# Finding the biaxial strain in the (0001) plane that gives Nb2W3C2N3 (P-6m2) the wanted strain normal to the plane

At which biaxial strain in the (0001) plane does the strain normal to the plane of Nb2W3C2N3 (P-6m2) reach -0.99 %, within 0.10 %? We answer this with MACE-MPA-0 calculations in MACE. The workflow accepts only -2, -1, +1 and +2 % as settings, so the answer has to come from this list.

Our first run uses -2 % and returns 1.37 %.

So far the result is too high. We know that a crystal that is stretched in a plane usually gets thinner across it, so the next run uses +1 % and gives -0.64 %.

The last step goes the right way but not far enough, so we continue to +2 %. It gives -1.27 %.

Between +1 % and +2 % there is no further setting to try, and neither result falls within the tolerance of the target. The best we have is +2 %, which gives -1.27 %. Interpolating linearly, -0.99 % would lie at about +1.6 %.